**Finding the share of P replaced by As at which MgP4 (P2_1/c) attains a chosen formation energy**

This section concerns the share of P replaced by As needed for the formation energy of MgP4 (P2_1/c) to reach -0.3217 eV/atom, within a tolerance of 0.0070 eV/atom. I ran PBEsol calculations in VASP at successive settings. Calculations can be carried out only at the following settings: 0, 12.5, 50, 75 and 100 %.

The first run, at 12.5 %, gave -0.2968 eV/atom.
With the result above the target and no direction yet known, I tried 0 % next, which gave -0.3248 eV/atom.
With this value inside the tolerance, I stopped the search after two runs in total.
From the runs performed, I estimate that exactly -0.3217 eV/atom corresponds to about 1.4 %.